Which of 12 crystals that contain arsenic has a density of 5.351 g/cm³, within 0.200 g/cm³? To answer this, the density was calculated for one candidate at a time with PBEsol in GPAW 26.7.0. For each candidate, the known mean atomic mass is given in the following table.

```
candidate	structure	mean atomic mass (u)
Ga2BAs3	Cmc2_1	62.5
RbCd2AsSe	I-4m2	92.8
In3AsN2	Imm2	74.6
CuAg2AsS4	I-42m	60.3
K4BeAsP	R3m	38.8
CaFe2As2	I4/mmm	60.3
B2BiAs	P-4m2	76.4
Na3AsSe2S2	P2_1	45.7
Cs4NiPdAs4	C2/m	99.6
Zn2Si2AsP3	C2	44.3
BaPd2AsP	P4/mmm	91.2
Hf3As4	I-43d	119.3
```

Earlier results for crystals that contain arsenic show that those with a higher mean atomic mass mostly have a higher density. This trend guided the choice of candidates.

The search opens with B2BiAs, whose density comes out at 7.620 g/cm³. As the value is above the target, Na3AsSe2S2 is chosen next for its lower mean atomic mass of 45.7 u, and it gives 3.324 g/cm³. Below target. Next is Ga2BAs3, chosen for its higher mean atomic mass (62.5 u), with the result 5.364 g/cm³. This crystal is therefore the one sought, and the search ends here.